This record follows a search for the biaxial strain in the (110) plane that brings the density of Al2RuMo5 (P-4m2) to 8.563 g/cm³, within 0.010 g/cm³. All runs used SevenNet-0 in SevenNet 0.13.0. Keep in mind that runs exist for -1.6, -0.8, 0, +0.8 and +1.6 % only.

We start at 0 %, which gives 8.627 g/cm³. Given that the value is too high and that stretching a crystal usually lowers its density, the appropriate next setting is +0.8 %. It yields 8.566 g/cm³. The result lies within the tolerance, and no further runs are needed.